**Screening crystals of three elements for a given isotopically pure lattice thermal conductivity at 300 K**

Among 15 crystals of three elements, we look for an isotopically pure lattice thermal conductivity at 300 K of 24.99 W/(m K), within 3.00 W/(m K). The isotopically pure lattice thermal conductivity at 300 K of each candidate is calculated in turn, with PBEsol in Quantum ESPRESSO 7.5.

From earlier calculations we already know the transverse speed of sound of every candidate. These values are collected in the following table.

| candidate | structure | transverse speed of sound (km/s) |
|---|---|---|
| K2MgF4 | I4/mmm | 3.1 |
| Sr2HgN2 | I4/mmm | 2.4 |
| AlBP2 | P-4m2 | 5.3 |
| NaCoO2 | R-3m | 4.3 |
| TiPdGe | half-Heusler | 2.7 |
| LiAlO2 | R-3m | 5.6 |
| Al3As2P | I-4m2 | 3.6 |
| YAlN2 | P3m1 | 3.2 |
| Sr2ZnN2 | I4/mmm | 2.8 |
| ZrSiC2 | P3m1 | 3.4 |
| CuScO2 | R-3m | 3.2 |
| Mg3BN3 | P4/mmm | 4.3 |
| BeSO4 | I-4 | 3.7 |
| B3AsN2 | I-4m2 | 7.0 |
| Al2InN3 | P3m1 | 4.2 |

We can use what is known about crystals of three elements. In earlier results, those with a higher transverse speed of sound mostly had a higher isotopically pure lattice thermal conductivity at 300 K, and we choose the next candidate accordingly. The first candidate is Sr2ZnN2, and its isotopically pure lattice thermal conductivity at 300 K comes out as 6.80 W/(m K). We fell short, so next comes ZrSiC2, whose transverse speed of sound of 3.4 km/s is higher. Its result is 39.10 W/(m K). A linear estimate from the last two results points to a transverse speed of sound near 3.1 km/s. The closest remaining candidate is K2MgF4 (3.1 km/s), which gives 3.15 W/(m K). Since we are below the target, we move to a higher transverse speed of sound. The candidate is YAlN2 (3.2 km/s), and it gives 22.95 W/(m K). This result agrees with 24.99 W/(m K) within the tolerance, and the search ends with this crystal after four runs.